We seek the biaxial strain in its plane at which Bi2SbAsTe3Se3 (single layer) attains a mean nearest-neighbour distance of 2.8521 Å to within 0.0004 Å, determining it through PET-OMat-S calculations in UPET. Only the settings -2, -1, 0, +1 and +2 % are accessible to the calculations, which restricts the comparison to these points.

At −2 %, the initial calculation yields 2.8356 Å. The result so far was too low, and since stretching a crystal usually moves its atoms apart, the next run used 0 %, which gave 2.8488 Å. Since the change so far is in the right sense but too small, the calculation is repeated further along at +2 % and yields 2.8529 Å. The target lies between the results at 0 % and +2 %, so the next run is made at +1 %, in between, and gives 2.8520 Å. Since this meets the target of 2.8521 Å within the tolerance, the search ended here, having required four runs in all. An interpolation between the runs places the exact value of 2.8521 Å at about +1.11 %.